A value of the pressure is looked for at which the minimum direct gap of InTl2I3 (Cmmm) lies within 0.040 eV of 1.374 eV. The calculations are done in VASP with LAK. The crystal structures used here had been relaxed beforehand with a different method, PBEsol. Calculations can be run only at the following settings: 0, 1.5, 3 and 4.5 GPa.

The first run is made at 0 GPa, and a value of 1.879 eV is obtained.

A value that is too high was found at the first setting, which lies at the edge of the available range. All remaining candidates are on one side of it. 1.5 GPa is therefore chosen, and the result is 1.746 eV.

The next setting is found with a straight line through the last two runs, which meets the target at about 5.7 GPa. At 4.5 GPa, the nearest setting available, a value of 1.177 eV is obtained.

A linear estimate from the last two runs puts the target at about 3.5 GPa. Since the nearest setting that can be used is 3 GPa, the next run is made there. It gives 1.387 eV.

The difference from the target, 1.374 eV, is now within the tolerance, so the search can be ended.